PBE calculations in CP2K are used to find, among 11 crystals of space group P4/mmm, one with a Young's modulus of 163.09 GPa. A result within 10.00 GPa counts as a match. Candidates are calculated one by one. For each candidate, the volume per atom is known from earlier calculations. The values follow.

| candidate | volume per atom (Å³) |
|---|---|
| SrZrSeO2 | 19.4 |
| BaZrSeO2 | 20.3 |
| Y2GaAg | 23.6 |
| Li2AlPb | 19.7 |
| TaRh6W | 14.6 |
| LaSc2S4Br | 29.7 |
| Tl2ICl | 41.0 |
| LaSc2S4Cl | 28.9 |
| CoRuSi2 | 11.8 |
| LaSc2S4I | 31.0 |
| YAlN2 | 12.3 |

For crystals of space group P4/mmm, the Young's modulus mostly falls as the volume per atom rises. Earlier results show this. The choice of the next candidate follows it.

The first run is for LaSc2S4Cl. Its Young's modulus is 44.10 GPa.

This is too low. A crystal with a smaller volume per atom is next: BaZrSeO2, with 20.3 Å³. It gives 148.30 GPa.

The last two points, joined by a straight line, reach the target near a volume per atom of 19.1 Å³. SrZrSeO2 is the nearest candidate left (19.4 Å³). It gives 148.75 GPa.

Below the target. The search turns to TaRh6W, whose volume per atom is 14.6 Å³, a smaller value. Its result is 409.14 GPa.

This search ends with no crystal found. It used four runs. The wanted volume per atom is expected between 14.6 Å³ and 19.4 Å³, based on the results and the search rule. The candidates not yet computed all fall outside that range. The best result is 148.75 GPa, obtained for SrZrSeO2.